We have 10 crystals of four elements. We want one whose formation energy is -0.388 eV/atom, give or take 0.080 eV/atom. Candidates are calculated one by one with PBE in the unnamed plane-wave code.

The known values of mean atomic mass for the candidates are as follows.

| candidate | structure | mean atomic mass (u) |
|---|---|---|
| Co2NiCu11Pt2 | I4/mmm | 79.1 |
| GaInSbP | R3m | 84.3 |
| CaMg2HgS4 | R3m | 52.2 |
| Ca4Sc2Mn2O11 | P4/mmm | 28.2 |
| GePb3TeSe3 | Cm | 132.3 |
| Ti4SN4O | Cm | 29.6 |
| Mg2Zn3CdO6 | C2 | 37.8 |
| CrAl3Cd2S8 | R-3m | 43.9 |
| Zr10CuAuSn6 | P-31m | 104.7 |
| ScZnGaO4 | Imma | 34.9 |

Earlier results for crystals of four elements show a pattern. Those with a higher mean atomic mass mostly have a higher formation energy. This guides our choice. The first candidate is Zr10CuAuSn6. Its formation energy comes out at -0.574 eV/atom. Too low. The next candidate should have a higher mean atomic mass. We take GePb3TeSe3 (132.3 u), which gives -0.420 eV/atom. So this crystal is the one sought. We stop here.